At which biaxial strain in the (001) plane does the mean nearest-neighbour distance of C (diamond) reach 1.543 Å, within 0.001 Å? PBEsol calculations in VASP 6.6.1 answer this. No setting other than -1.6, -0.8, 0, +0.8 and +1.6 % can be run.

The first run, at +1.6 %, gives 1.554 Å. The value so far is too high. Since stretching a crystal usually moves its atoms apart, the next setting is +0.8 %, which gives 1.547 Å.

A straight line through the last two runs reaches the target near +0.34 %. The nearest available setting is 0 %, which gives 1.540 Å. No setting reaches the target 1.543 Å within the tolerance. The target lies between the results for the neighbouring settings 0 % and +0.8 %, and the closer one is 0 % with 1.540 Å. Linear interpolation puts the target at about +0.34 %.

For reference, the following table collects the runs described above in the order in which they were made.

\begin{tabular}{lr}
\hline
strain (\%) & mean nearest-neighbour distance (Å) \\
\hline
1.6 & 1.554 \\
0.8 & 1.547 \\
0 & 1.540 \\
\hline
\end{tabular}